Finding the pressure that gives GeSb2Se4 (I-4m2) a chosen volume per atom

This search looks for the pressure at which the volume per atom of GeSb2Se4 (I-4m2) equals 23.7 Å³, to within 0.2 Å³. All runs are done with PBE in VASP 6.6.1. A run can be set up at 0, 2, 4, 6 and 8 GPa, but not at any other setting.

The search starts at 6 GPa. The result is 24.3 Å³. So far the result is too high. It is known that pressure lowers the volume per atom. This points to 8 GPa as the next setting, which gives 23.7 Å³. This is within the tolerance. The search is complete.